The question addressed was at what pressure the density of La2ScAlO6 (P4/mmm) would be 6.259 g/cm³, with a tolerance of 0.007 g/cm³. It was answered by a series of PBEsol calculations in VASP. No settings other than 0, 1.5, 3 and 4.5 GPa could be used for the runs.

At 0 GPa, the initial calculation yielded 6.208 g/cm³.
The current value was too low, and because pressure raises the density, the search turned to the side this implied. At 3 GPa the result was 6.306 g/cm³.
Drawing a straight line through the two most recent results gave an estimate of about 1.6 GPa. At 1.5 GPa, the nearest setting available, the value was 6.258 g/cm³.
This met the target of 6.259 g/cm³ within the tolerance, and no further runs were made.